### Screening crystals that contain oxygen for a target elastic constant C11

The aim is to find which of 10 crystals that contain oxygen has an elastic constant C11 of 181.66 GPa, within 5.00 GPa. The elastic constant C11 is calculated with SevenNet-0 in SevenNet 0.13.0, one candidate at a time.

The table below gives the formation energy of each candidate, taken from earlier calculations.

```
candidate,structure,formation energy (eV/atom)
LaAl2BiO6,P4/mmm,-2.69
AlCuO2,P3m1,-1.66
Zn3GeO4,P3m1,-1.29
Sm2TiAlO6,R-3,-3.22
TaInO2,P-6m2,-1.78
Cd2GeSnO6,R3,-1.46
TiNbO4,P-4m2,-2.65
KAsO2,R-3m,-1.05
Sr2TiPbO6,P4mm,-2.41
Mg2SiSnO6,R3,-2.38
```

Earlier results for crystals that contain oxygen show that those with a higher formation energy mostly have a lower elastic constant C11. This trend guides the choice of the next candidate.

We begin with LaAl2BiO6, for which the calculation gives 309.77 GPa.

The result lies above the target, so the next choice is KAsO2, with a higher formation energy of −1.05 eV/atom. This gives 179.39 GPa.

The result falls within the tolerance, so this crystal is the one sought, found after two runs.